It was to be determined at which strain along [001] under uniaxial stress the mean nearest-neighbour distance of LaRu4Sb12 (Im-3) comes to 2.6577 Å within 0.0005 Å. Calculations were performed with VASP at the PBEsol level. Only the settings -0.75, 0, +0.75 and +1.5 % can be used for the runs.

Initially, 0 % was used, and 2.6558 Å was obtained.

A value that is too low has been obtained up to this point. Since stretching a crystal usually moves its atoms apart, the setting +0.75 % is selected next, and the result is 2.6577 Å.

This lies within the tolerance, and the search is ended.